# Screening of crystals of space group C2/m that contain palladium for a target longitudinal speed of sound

One of 9 crystals of space group C2/m that contain palladium is to be identified whose longitudinal speed of sound comes to 5.085 km/s, within 0.070 km/s. The candidates are calculated in turn with PET-OMat-S in UPET. The following table lists the candidates together with their volume per atom, taken from earlier calculations.

| candidate | volume per atom (Å³) |
|---|---|
| Li4NiPdAs4 | 17.7 |
| Co3NiPd2O6 | 10.4 |
| AgHgPd2 | 17.3 |
| K4NiPdAs4 | 28.3 |
| AgAuPd2 | 16.5 |
| NiPd | 13.2 |
| Ni3Pd2 | 12.7 |
| Co5Pd3 | 12.7 |
| Na4NiPdAs4 | 22.2 |

Earlier results for crystals of space group C2/m that contain palladium show that those with a larger volume per atom mostly have a lower longitudinal speed of sound. This guides the choice of the next candidate.

For Na4NiPdAs4, the first candidate, the calculation gives 3.364 km/s. Since the value is too low, the search moves to a smaller volume per atom and takes Ni3Pd2 (12.7 Å³), which yields 5.096 km/s. The crystal thus meets the target of 5.085 km/s, and no further candidate is examined.